It was to be determined which of 10 crystals of space group Cm that contain sulfur has a band gap of 1.1 eV within 0.1 eV. Candidates were calculated one after the other using CP2K 2026.2 at the LDA level.

Known values of the mean atomic mass for the candidates are listed as follows.

<table>
<tr><th>candidate</th><th>mean atomic mass (u)</th></tr>
<tr><td>Al4Se3S</td><td>47.11</td></tr>
<tr><td>Mo3Se2S4</td><td>63.78</td></tr>
<tr><td>Bi2Sb2TeSe2S3</td><td>104.32</td></tr>
<tr><td>Sn4TeSe6S</td><td>92.36</td></tr>
<tr><td>Sn4SeS7</td><td>64.85</td></tr>
<tr><td>In2Sb2Te3S3</td><td>95.21</td></tr>
<tr><td>TiSn3Te2Se2S4</td><td>78.78</td></tr>
<tr><td>MgZnHg6Se2S6</td><td>102.72</td></tr>
<tr><td>Mg3ZnS4</td><td>33.32</td></tr>
<tr><td>Ge2TeS</td><td>76.23</td></tr>
</table>

Since, for crystals of space group Cm that contain sulfur, a higher mean atomic mass has mostly been accompanied by a smaller band gap in earlier results, candidates are chosen with this in view. The search was started with Bi2Sb2TeSe2S3. Its band gap was found to be 0.3 eV. The value falls short of the target. Accordingly, TiSn3Te2Se2S4, whose mean atomic mass is lower at 78.78 u, was calculated next and yielded 0.0 eV. The result for TiSn3Te2Se2S4 moved away from the target, contrary to the rule of thumb. The mean atomic mass is therefore not the only factor, and the search was continued. Since the last result was too low, a candidate with a lower mean atomic mass was taken. For Al4Se3S (47.11 u), 1.1 eV was obtained. The target of 1.1 eV is thus met within the tolerance, and the search is concluded after three runs.